Of 10 crystals of space group Cmcm, which reaches a band gap of 0.900 eV (tolerance 0.200 eV)? Each candidate is calculated in turn with PBEsol in Quantum ESPRESSO. Known in advance for all candidates: the mean atomic mass.

| candidate | mean atomic mass (u) |
|---|---|
| Na2CrO4 | 23.14 |
| CrAg2O4 | 47.39 |
| AlPtRu | 107.71 |
| LaMnSi2 | 62.50 |
| Li4SiO4 | 13.32 |
| CsLi2Cl3 | 42.19 |
| NaFeF3 | 27.17 |
| AgNbO3 | 49.75 |
| In | 114.82 |
| FeCo6 | 58.49 |

For crystals of space group Cmcm, mean atomic mass and band gap have mostly moved in opposite directions in earlier results: a higher mean atomic mass, a smaller band gap. Candidates are picked accordingly.

For LaMnSi2, calculated first, the result is 0.000 eV. A lower mean atomic mass should raise the result. Candidate AgNbO3 (49.75 u) gives 0.879 eV. The target was 0.900 eV, and this crystal meets it. Search stopped after two runs.